For C (diamond), the task is to tune the share of C replaced by Si until the maximum zone-centre vibration frequency is 1200.0 cm⁻¹, within 50.0 cm⁻¹. Each setting is calculated with PBEsol in SIESTA. The available settings are 0, 25, 50, 87.5 and 100 %, and any answer must come from this list.

The search begins at 25 %, with a result of 1063.9 cm⁻¹.

Too low, and with one run we do not know in which direction to change the setting. The second run, at 50 %, gives 819.1 cm⁻¹.

Taking a straight line through the last two runs, we expect the target near 11 %. The run at 0 %, the nearest setting available, gives 1322.0 cm⁻¹.

Settings 0 % and 25 % sit next to each other and their results enclose the target of 1200.0 cm⁻¹. Neither is close enough to count. The nearer one is 0 %, which gave 1322.0 cm⁻¹. Drawing a straight line between the two results, the target would be met at roughly 12 %.

The table below lists all runs described above, in the order in which they were made.

| share replaced (%) | max. vibration at Γ (cm⁻¹) |
|---|---|
| 25 | 1063.9 |
| 50 | 819.1 |
| 0 | 1322.0 |